Which of 8 crystals of space group R-3m has a density of 10.0 g/cm³, within 0.2 g/cm³? Calculations in CP2K with PBE+D3 answer this, one candidate after another.

The following table gives one known value per candidate, the mean atomic mass.

| candidate | mean atomic mass (u) |
|---|---|
| Sr2Zn4InTl | 94 |
| Ba2Al2HgO6 | 57 |
| Ba2Ga2HgO6 | 65 |
| Lu2BiP | 147 |
| Ba2In2HgO6 | 73 |
| Ca2N | 31 |
| Ca2P | 37 |
| Sb | 122 |

We use a rule from earlier results for crystals of space group R-3m. In these crystals, the density mostly rises with the mean atomic mass. So a higher mean atomic mass points to a higher density. Ca2P is the first candidate. It gives a density of 1.8 g/cm³. This result is too low. A crystal with a higher mean atomic mass is tried next. That is Lu2BiP, with a mean atomic mass of 147 u. It gives 9.9 g/cm³. This value is close enough to 10.0 g/cm³. The search is complete after two runs.